The task is to find, among 12 crystals that contain germanium, a crystal with a band gap of 1.0 eV to within 0.1 eV. Each candidate is calculated in turn with PBE in CP2K 2026.2. The calculations start from structures that had already been relaxed with PBEsol. The table below gives the known mean atomic mass of each candidate.

```
candidate	structure	mean atomic mass (u)
Cr12CdHgGe2	Fm-3	67.64
NiPd2IrGe2	P-4m2	101.50
GeSnO4	P2_1/m	42.56
Si7Ge5	Cm	46.65
Si5Ge3PbC3	P3m1	50.13
Hf2Ge	I4/mcm	143.20
SiGe6O8	P6_3mc	39.46
Sr3GeSe4	Pm-3m	81.42
Zr3GeO8	P-4m2	39.52
YNbGe2O8	I-4	37.92
Ti3NbGe4	Pmmm	65.88
Ga2SiGeO7	Cm	32.01
```

Among crystals that contain germanium, a higher mean atomic mass has mostly gone with a smaller band gap in earlier results, which helped direct the search. Starting with Ga2SiGeO7, the calculated band gap is 2.8 eV. The value exceeds the target, so the next candidate has a higher mean atomic mass. This is Sr3GeSe4, with 81.42 u, and it gives 1.0 eV. Its value matches the target of 1.0 eV within the tolerance, so this crystal is the one the search was looking for.